Using PBE in VASP, we look for the strain along [100] under uniaxial stress that brings the density of Ni2WMo2 (C2/m) to 11.746 g/cm³, within 0.009 g/cm³. We can run calculations at -2, -1, 0, +1 and +2 % and at no other settings.

A first calculation at +2 % yields 11.654 g/cm³. As stretching a crystal usually lowers its density, and the result so far is too low, +1 % is tried next. It yields 11.697 g/cm³. On a straight line through the two most recent points, the target would be met at about -0.1 %. The closest available setting, 0 %, gives 11.741 g/cm³. This meets the target of 11.746 g/cm³ within the tolerance, so no further runs are needed.